In3BP4 (P-43m): setting the change in volume per atom by pressure

For In3BP4 (P-43m), the change in volume per atom depends on pressure. Which value gives -1.3 %, within 0.1 %? PBE calculations in GPAW 26.7.0 decide. For this search, the available settings are 0.5, 1, 1.5 and 2 GPa. Values in between cannot be calculated.

The first run, at 2 GPa, gives -2.5 %. The first run used the setting at one end of the range. Its result was too low. Only settings on one side remain, so 1.5 GPa comes next. It gives -1.9 %. Next comes a linear estimate. The last two runs point to about 1.00 GPa. At 1 GPa, the closest setting, the result is -1.3 %. Close enough. The target of -1.3 % is reached, and the search ends after three runs.

Here are the runs, in the order in which they were carried out.

```
pressure (GPa)  change in volume (%)
2                               -2.5
1.5                             -1.9
1                               -1.3
```